We determine the pressure at which the isotopically pure lattice thermal conductivity at 300 K of YNiBi (half-Heusler) reaches 7.64 W/(m K) to within 0.20 W/(m K), using PET-MAD-S 1.6 calculations in UPET. Runs are available exclusively at 0, 2, 4 and 8 GPa, and no intermediate settings were examined.

The first calculation, at 0 GPa, gives 6.53 W/(m K). Because the first run, performed at the limiting setting, fell short of the target, the search is confined to one side, and 2 GPa is evaluated next, yielding 7.72 W/(m K). This value meets the target within the tolerance, and no further calculations are required.